Goal of this search: a density of states near the Fermi level of 0.398 states/eV per atom for W (bcc), with a tolerance of 0.030 states/eV per atom. The setting varied is thickness of a film with (111) faces. Calculations use r2SCAN+rVV10 in VASP. The structures were relaxed beforehand with PBEsol, a different method. Each run must use one of the listed settings. These are 3.6, 7.3, 10.9 and 14.6 Å.

First try: 7.3 Å. This gives 0.900 states/eV per atom. Above target. To learn which way to move, a second run is made at 10.9 Å. It gives 0.459 states/eV per atom. Still short of the target. Going further, to 14.6 Å, gives 0.392 states/eV per atom. Target reached: 14.6 Å gives 0.392 states/eV per atom. The search needed three runs.